## Shear strain between [110] and [001] needed for a chosen minimum direct gap in KNbO3 (P4mm)

Which shear strain between [110] and [001] brings the minimum direct gap of KNbO3 (P4mm) to 5.191 eV within 0.010 eV? Runs with evGW@r2SCAN in VASP answer this. Geometries were taken from an earlier relaxation with HSE06. The available settings are 0, +1.8, +3.6 and +5.4 %. No other settings can be run.

The first run, at 0 %, gives 4.513 eV. After a first run at the end of the range that came out too low, only one direction is left. +1.8 % gives 5.096 eV. The value moved toward the target but stopped short. At +3.6 %, further on, it is 5.166 eV. The last step went the right way but not far enough. The next run, at +5.4 %, gives 5.224 eV. Between +3.6 % and +5.4 % there is no further setting to try. Their results enclose the target of 5.191 eV, yet neither meets the tolerance. The best is +3.6 %, at 5.166 eV. A linear estimate puts the target at about +4.4 %.